## Selection of crystals of space group I-42m by isotopically pure lattice thermal conductivity at 300 K

Starting from 8 crystals of space group I-42m, candidates were calculated one by one with PBEsol in VASP to find one with an isotopically pure lattice thermal conductivity at 300 K of 38.72 W/(m K), within 2.00 W/(m K). Before the search, the Debye temperature of each candidate was already known from earlier calculations:

\begin{tabular}{lr}
\hline
candidate & elastic Debye temperature (K) \\
\hline
Al4Sb2AsP & 341 \\
CdAg2SiTe4 & 172 \\
Si7Ge & 567 \\
Cu2HgGeTe4 & 195 \\
MgZn3Se4 & 261 \\
ZnCu2GeTe4 & 221 \\
TlAgHg2Te4 & 138 \\
InAgHg2Te4 & 148 \\
\hline
\end{tabular}

For crystals of space group I-42m, earlier results indicated that the isotopically pure lattice thermal conductivity at 300 K is mostly higher where the Debye temperature is higher. This was used to pick candidates.

First, Cu2HgGeTe4 was calculated, giving 3.13 W/(m K).

The value fell short of the target, so the search moved to a higher Debye temperature, taking Al4Sb2AsP (341 K). It gave 28.96 W/(m K).

To raise the value, a higher Debye temperature was needed. Si7Ge, with a Debye temperature of 567 K, came next and gave 52.96 W/(m K).

No crystal was found. Over three runs, the computed values, together with the search rule, narrowed the expected Debye temperature to the range from 341 K to 567 K. No untried candidate lay in this range. The closest computed value was 28.96 W/(m K), for Al4Sb2AsP.